# Tuning the bulk modulus of BP (zinc blende) by pressure

Problem: for BP (zinc blende), which pressure brings the bulk modulus to 187.1 GPa within 4.0 GPa? Each trial is a PBEsol calculation in VASP. Runs are possible only at 0, 5, 10 and 20 GPa.

A first run at 0 GPa yields 169.2 GPa. Too low already at the end setting: this leaves only the settings on one side. Trying 5 GPa next gives 187.7 GPa. Close enough to 187.1 GPa, within the tolerance. Done.